## Finding a crystal with a chosen maximum zone-centre phonon frequency without LO shift among crystals of space group Cm

Calculations with PET-OMAD-S in UPET, one candidate at a time, are used to find which of 10 crystals of space group Cm has a maximum zone-centre phonon frequency without LO shift of 609.28 cm⁻¹, within 20.00 cm⁻¹. From earlier calculations we already know the mean nearest-neighbour distance of every candidate. These values are collected in the following table.

| candidate | mean nearest-neighbour distance (Å) |
|---|---|
| TaReWP3 | 2.433 |
| Zr2VWN4 | 2.142 |
| AlB5As3N3 | 1.721 |
| W3Si5Ge | 2.598 |
| Cd5SeS4 | 2.533 |
| In2IBr | 3.093 |
| Zr2WMoN4 | 2.189 |
| Al3GaO6 | 1.803 |
| Ti3Mo3Si5 | 2.436 |
| ZnCd6Te6Se | 2.713 |

Among crystals of space group Cm, a larger mean nearest-neighbour distance mostly goes with a lower maximum zone-centre phonon frequency without LO shift, according to earlier results. This helps us choose the next candidate.

1. Our first choice is Zr2WMoN4, which gives 571.81 cm⁻¹.
2. We are below the target, so we move to Zr2VWN4, with a smaller mean nearest-neighbour distance of 2.142 Å. Its result is 607.57 cm⁻¹.

That matches the target of 609.28 cm⁻¹, and the search is complete.